The question here is which of 10 crystals of three elements has a mean nearest-neighbour distance of 2.97 Å, to within 0.03 Å. I calculated the mean nearest-neighbour distance of the candidates one after another with r2SCAN, using VASP 6.6.1.

I list below the mean atomic mass of each candidate, which is known in advance.

```
candidate  structure  mean atomic mass (u)
NbCo2Ag       P4/mmm                    80
InPd2P        Pmn2_1                    90
Al3Cu3Ir2       P3m1                    82
LaInPt         P-62m                   150
TiTaSi4       P2_1/m                    57
GaAgTe2         Ima2                   108
In4TeS3         C2/m                    85
VWN               Cm                    83
AgPd2Sn        P-6m2                   110
TiPbN2        P4/nmm                    71
```

For crystals of three elements, previous results indicate that the mean nearest-neighbour distance is mostly larger when the mean atomic mass is higher. This guided my selection. The first candidate was AgPd2Sn, for which I obtained a mean nearest-neighbour distance of 2.70 Å. That is too low. Moving to a higher mean atomic mass, I calculated LaInPt, whose mean atomic mass is 150 u, and found 2.96 Å. This crystal is therefore the one I was looking for.